The volume per atom of CsAgF3 (I4/mcm) as a function of biaxial strain in the (001) plane

To determine the biaxial strain in the (001) plane that gives CsAgF3 (I4/mcm) a volume per atom of 17.55 Å³ (within 0.03 Å³), I performed calculations with vdW-DF-cx in SIESTA 5.4.2. Calculations are available only at the following settings: 0, +0.8, +1.6 and +2.4 %.

A first calculation at 0 % yields 17.39 Å³. The value so far is too low. Since stretching a crystal usually gives it more volume, I move to +1.6 %, which gives 17.73 Å³.

The straight line through the previous two results meets the target near +0.75 %. I chose +0.8 % as the closest setting and obtained 17.55 Å³. With this result inside the tolerance, no further runs are needed. The search took three runs.